We want to find the strain along [11-20] under uniaxial stress at which KNbO3 (R3m) has a minimum direct gap of 3.31 eV, within 0.04 eV. The runs are done with r2SCAN in GPAW. The crystal structures had been relaxed with PBE before these calculations. Keep in mind that calculations are available only at -2.4, -1.6, -0.8 and 0 %, so the answer has to be one of these settings.

We start at 0 % and obtain 3.78 eV. Result of the first run, at an extreme setting: too high. Settings on one side are therefore excluded, and -1.6 % is run next. It gives 3.40 eV. Since the last step helped but did not reach the target, we push on to -2.4 % and get 3.18 eV. The search ends without a match. The neighbouring settings -2.4 % and -1.6 % give results on either side of 3.31 eV, and both fall outside the tolerance. Of the two, -1.6 % comes closest, at 3.40 eV. Interpolating linearly between them puts the target at about -1.93 %.

All runs discussed so far are collected below in the order in which they were made.

\begin{tabular}{lr}
\hline
strain (\%) & minimum direct gap (eV) \\
\hline
0 & 3.78 \\
-1.6 & 3.40 \\
-2.4 & 3.18 \\
\hline
\end{tabular}